To find which of 15 crystals that contain zinc reaches a mean nearest-neighbour distance of 2.63 Å (within 0.03 Å), candidates were run one by one with PBE in Quantum ESPRESSO. The mean atomic mass of every candidate is already known and is listed below.

| candidate | structure | mean atomic mass (u) |
|---|---|---|
| Mg3ZnO4 | P2_1/m | 25.3 |
| ZnCd5O6 | P-6m2 | 60.3 |
| Zn3Te2Se | I-4m2 | 88.4 |
| Mg3ZnN | Pm-3m | 30.5 |
| SrHfZn2 | P4/mmm | 99.2 |
| Zn2TeS | P3m1 | 72.6 |
| MgZn3Se2S2 | P3m1 | 55.3 |
| ZnCdO2 | P-6m2 | 52.4 |
| BaZnSe2 | P3m1 | 90.2 |
| Zn2CdS3 | Cmc2_1 | 56.6 |
| ZnCd3O4 | Pm-3m | 58.3 |
| Mg5ZnO6 | P-4m2 | 23.6 |
| ZnGeN2 | P3m1 | 41.5 |
| Zn2Au | antifluorite | 109.2 |
| Zn3CdSe4 | P-43m | 78.1 |

For crystals that contain zinc, earlier results link a higher mean atomic mass to a larger mean nearest-neighbour distance in most cases. The choice of candidates follows that trend.

First up is Mg5ZnO6, at 1.99 Å.

The value is below target. A higher mean atomic mass should help, so Zn3Te2Se (mean atomic mass 88.4 u) was run next and gives 2.59 Å.

From the last two results, a linear estimate calls for a mean atomic mass of roughly 92.7 u. Next is BaZnSe2, with 90.2 u, returning 2.65 Å.

Since this crystal fits, the search stops after three runs.